Finding the biaxial strain in the (0001) plane that gives In3Au2Sb (R3m) a chosen density

The task is to find the biaxial strain in the (0001) plane at which In3Au2Sb (R3m) has a density of 10.02 g/cm³, within 0.01 g/cm³. The calculations are carried out with PET-OMAD-S in UPET 0.3.1. The runs are restricted to -2.25, -1.5, -0.75 and 0 %, and no other settings can be used.

We start at 0 %, which gives 9.94 g/cm³.

The current value is too low, and stretching a crystal usually lowers its density. This points towards -1.5 %, where the result is 10.02 g/cm³.

As this falls within the tolerance, we stop the search, having made two runs in total.